We have 9 bismuth-doped crystals and want the one with a maximum gap near the Fermi level of 2.2 eV, allowing 0.1 eV. The maximum gap near the Fermi level is calculated with r2SCAN in the unnamed code for one candidate at a time. The following table shows the change in volume per atom for all candidates, known from earlier calculations.

```
candidate      crystal structure                      defect  change in volume (%)
Pb5Se3S2                    C2/m  Bi-doped, cell of 30 atoms                  -0.1
CdGeP2                     I-42d  Bi-doped, cell of 40 atoms                   2.5
HfSiN2O                     P2_1  Bi-doped, cell of 30 atoms                   4.7
ZnS                          R3m  Bi-doped, cell of 30 atoms                   3.7
CdCuAgSiSe4                  I-4  Bi-doped, cell of 32 atoms                   1.9
GeTe                         R3m  Bi-doped, cell of 54 atoms                   1.1
GeO2                      P3_121  Bi-doped, cell of 27 atoms                   5.3
MgGeP2                     I-42d  Bi-doped, cell of 40 atoms                   1.5
Mg2ZnCd2HgTe6                 C2  Bi-doped, cell of 36 atoms                   2.2
```

Earlier results for bismuth-doped crystals show that those with a larger change in volume per atom mostly have a larger maximum gap near the Fermi level. We use this to guide the choice.

For Bi-doped Pb5Se3S2, our first candidate, the calculation gives 0.5 eV. The value is too low, so we choose Bi-doped ZnS, which has a larger change in volume per atom of 3.7 %. The calculation gives 1.3 eV. That is too low, so the next candidate should have a larger change in volume per atom: Bi-doped GeO2, with 5.3 %. It gives 2.2 eV. This is within the tolerance, so this crystal is the one we were looking for.